**A crystal with the wanted effective hole mass among crystals of space group P-1**

Which of the 15 crystals of space group P-1 has an effective hole mass of 1.30 mₑ, give or take 0.10 mₑ? I checked one candidate at a time with PBEsol calculations in VASP 6.6.1. From calculations done before, the band gap of each candidate is as follows:

| candidate | band gap (eV) |
|---|---|
| Si4GeSn | 0.37 |
| CuH2SO5 | 0.56 |
| LaB2ClO4 | 4.64 |
| Li2TiZnH8 | 1.17 |
| Hf2SiSnO8 | 2.95 |
| Ca2MgP2H4O10 | 5.53 |
| SiGe2SnO8 | 1.78 |
| VCdBiO6 | 0.79 |
| Sc3Al2InN6 | 1.30 |
| Sc6Al3Ga2InN12 | 1.18 |
| PdPtSe2S2 | 0.39 |
| Rb4SiO4 | 2.72 |
| Zr7P4O8 | 0.46 |
| Tl2SnSe3 | 0.58 |
| ZrSi2GeO8 | 2.53 |

Among crystals of space group P-1, a larger band gap has mostly gone with a larger effective hole mass in earlier results. That steered which candidate I picked next. First up was Sc6Al3Ga2InN12, with a result of 0.63 mₑ. The value was below the target. Going to a larger band gap meant SiGe2SnO8, at 1.78 eV, which gave 1.32 mₑ. That matches the target of 1.30 mₑ, so the search among the crystals ended here after two runs.